Locating the biaxial strain in the (001) plane at which LuV4AgO12 (P-1) reached the desired density

In this section, the biaxial strain in the (001) plane was sought at which the density of LuV4AgO12 (P-1) reached 4.343 g/cm³ to within 0.006 g/cm³. The runs were made with PBEsol in the unnamed plane-wave code. Only the settings -1, -0.5, 0, +0.5 and +1 % were open to calculation.

Starting at 0 %, the calculation gave 4.278 g/cm³. The current result was too low. As stretching a crystal usually lowers its density, the setting was moved to -0.5 %, where the value came out at 4.308 g/cm³.

By a linear estimate through the last two points, the target lay at about -1.08 %. At -1 %, the nearest setting that could be used, the result was 4.340 g/cm³. With this value inside the tolerance, the search was complete after three runs.